Looking through crystals of space group Cm for a target transverse speed of sound

We look for a crystal among 13 crystals of space group Cm whose transverse speed of sound is 4.0 km/s, within 0.1 km/s. The transverse speed of sound is calculated with PET-OMAD-S, using UPET 0.3.1, for one candidate after the other.

For each candidate we already have the mean nearest-neighbour distance from previous calculations:

```
candidate    mean nearest-neighbour distance (Å)
TaNbAs2                                   2.5953
YScB4N6                                   1.6736
Zr2TaNbN4                                 2.2021
Zr3Hf5N8                                  2.2391
B4Sb2AsP                                  2.0629
WMoAs2P2                                  2.3622
GaIn4BP6                                  2.3257
Al2In3SbN4                                2.0694
Al3GaInSb5                                2.6709
Au2HgSnSe3S                               2.4468
Sc5AlN6                                   2.0704
KNaAg4S3                                  2.6106
Li2HgSnSe3S                               2.4617
```

The choice of candidate is guided by earlier results for crystals of space group Cm, in which a larger mean nearest-neighbour distance mostly came with a lower transverse speed of sound. A first calculation for Au2HgSnSe3S gives 1.2 km/s. The value falls short of the target, so we go to a smaller mean nearest-neighbour distance. For YScB4N6 (mean nearest-neighbour distance 1.6736 Å), the result is 4.8 km/s. Too high. The next choice is B4Sb2AsP, with a larger mean nearest-neighbour distance of 2.0629 Å, and it yields 4.1 km/s. The search ends here, as this crystal matches what we were looking for.